Goal for TaSbO5 (I4mm): find the pressure that gives a volume per atom of 18.12 Å³, to within 0.03 Å³. Runs are done in GPAW 26.7.0 at the PBE level. We can set up runs at 0, 1.5, 3 and 4.5 GPa and at no other setting.

Run 1, at 1.5 GPa, yields 18.57 Å³. Pressure lowers the volume per atom. With the value too high, that points to 3 GPa as the next setting. Result: 18.35 Å³. Straight-line estimate: 4.6 GPa. The run at 4.5 GPa, nearest to it, yields 18.12 Å³. Close enough to 18.12 Å³. Stopped after three runs.